The task is to find the biaxial strain in the (001) plane at which SiGe2SnO8 (C2/m) has a mean nearest-neighbour distance of 1.8730 Å, to within 0.0020 Å, using calculations with rigid-ion Morse in LAMMPS 22 Jul 2025. Keep in mind that runs are available only at -3, -1.5, 0, +1.5 and +3 %, so the answer has to be one of these values.

The first calculation, at −3 %, yields 1.8448 Å.

Our current result is too low, and we know that stretching a crystal usually moves its atoms apart. This tells us which side of the range to search, and the next run, with 0 %, gives 1.8725 Å. This result is within the tolerance, which completes the search.